Search over share of Sn replaced by C for a prescribed lattice parameter a of Si3Sn5 (Cm)

At which share of Sn replaced by C does the lattice parameter a of Si3Sn5 (Cm) come to 15.837 Å within 0.050 Å? This was determined from a series of PBEsol calculations performed with VASP. Runs are available at 0, 5, 10 and 20 % and at no other settings.

The first run, at 10 %, gives 15.552 Å. The value falls short of the target. To establish the direction of change, we ran a second calculation at 5 %, which yields 15.807 Å. With the target of 15.837 Å now matched within the tolerance, the search ends after two runs.